Which of 11 films that contain antimony has a surface energy of 1.05 J/m² within 0.02 J/m²? Candidates calculated in turn with PET-MAD-S 1.6+D3(BJ) using UPET. Known values of mean nearest-neighbour distance from previous calculations, per candidate:

```
candidate          crystal structure   film  mean nearest-neighbour distance (Å)
Al5SbAs3P(010)                  Imm2  4.1 Å                                2.392
AlIn2Sb2As(11-20)               P3m1  9.0 Å                                2.638
AlGaInSb3(100)                  Imm2  6.6 Å                                2.680
GaIn2SbAs2(11-20)               P3m1  8.8 Å                                2.557
Ga3In2SbAs4(100)               I-4m2  8.4 Å                                2.515
InSb(110)                zinc blende  6.9 Å                                2.811
AlGa2SbP2(11-20)                P3m1  4.1 Å                                2.353
SrCaSbI(110)                  P4/mmm  6.6 Å                                3.172
Sb2Te2Se(010)                     Cm  4.2 Å                                2.681
AlBSbAs(11-20)                   R3m  7.8 Å                                2.191
Al2GaBSb2As2(010)                 Cm  6.0 Å                                2.307
```

Previous results for films that contain antimony: larger mean nearest-neighbour distance, mostly lower surface energy. Used to order the candidates.

The first candidate, AlGaInSb3(100), gives 0.69 J/m². To bring the result up, AlBSbAs(11-20) is calculated next, with a smaller mean nearest-neighbour distance of 2.191 Å. It gives 1.04 J/m². That meets the target of 1.05 J/m², so this crystal is the one looked for. Stopped after two runs.